A search of films that contain iodine for a specified ionisation energy

Among 11 films that contain iodine, one is sought whose ionisation energy equals 6.419 eV within 0.040 eV. The candidates are calculated one after the other with PBE in VASP 6.6.1. The values of band gap from earlier calculations are collected in the following table.

```
candidate             crystal structure                    film  band gap (eV)
Li3Sc2AlAs3I3(10-10)               P31m                   6.0 Å            0.7
AgBiAsI(11-20)                     P3m1                   8.5 Å            0.6
RbKIBr(110)                      P4/mmm                   7.1 Å            4.0
Zn2As3I(001)                       C2/c                   3.9 Å            1.1
LiI(110)                      rock salt                  17.0 Å            3.8
TlI(001)                      rock salt                   7.1 Å            2.8
CsK2I3(110)                           –  10 Å, K at the surface            2.9
SrI2(100)                          Pnma                   6.3 Å            4.0
CdHgAsI(11-20)                      R3m                   4.6 Å            2.0
SrLaI4(001)                        C2/c                   6.2 Å            0.4
Cs2IF(11-20)                       R-3m                   4.8 Å            3.6
```

Earlier results for films that contain iodine show that those with a larger band gap mostly have a higher ionisation energy. This guides the choice of candidates.

1. The first candidate is TlI(001), whose ionisation energy comes out as 5.392 eV.
2. To raise the result, the search moves to a larger band gap: SrI2(100), with 4.0 eV, gives 6.407 eV.

The search is thus complete: this crystal meets the requirement within the tolerance.